# Crystal selection by mean nearest-neighbour distance among crystals that contain mercury

Objective: identify which of 12 crystals that contain mercury has a mean nearest-neighbour distance of 2.650 Å, within 0.010 Å. The mean nearest-neighbour distance is calculated for one candidate at a time with PET-OMat-S+D3(BJ) in UPET 0.3.1.

Candidates and their known mean atomic mass:

```
candidate	structure	mean atomic mass (u)
Cd2Hg2Te3Se	Cm	136.0
HgS	zinc blende	116.3
ZnHgCl4	P-4m2	68.0
Zn7HgTe8	Pm	104.9
Zn3HgSeS3	P3m1	71.5
ZnCdHgS3	P3m1	79.1
Cd2HgTe2Se	P3m1	126.6
CdHgCl4	P-4m2	75.8
Mg2Hg2Se3S	Fmm2	89.8
TlAgHg2Te4	I-42m	153.0
Cd4HgTe2Se3	Cm	114.2
Hg4TeSeS2	P3m1	134.1
```

The choice is guided by earlier results for crystals that contain mercury: in these, the mean nearest-neighbour distance is mostly larger where the mean atomic mass is higher.

Run 1, Zn3HgSeS3: 2.373 Å. Since the value falls short of the target, the search moves to a higher mean atomic mass. Cd2HgTe2Se, at 126.6 u, gives 2.748 Å. Assuming a linear relation between the last two points gives 112.2 u. The remaining candidate closest to this in mean atomic mass is Cd4HgTe2Se3 (114.2 u). Its value is 2.689 Å. Linear estimate: target at mean atomic mass ≈ 106.0 u. Nearest remaining candidate: Zn7HgTe8, mean atomic mass 104.9 u. Result: 2.644 Å. This crystal is the one sought, and the search ends.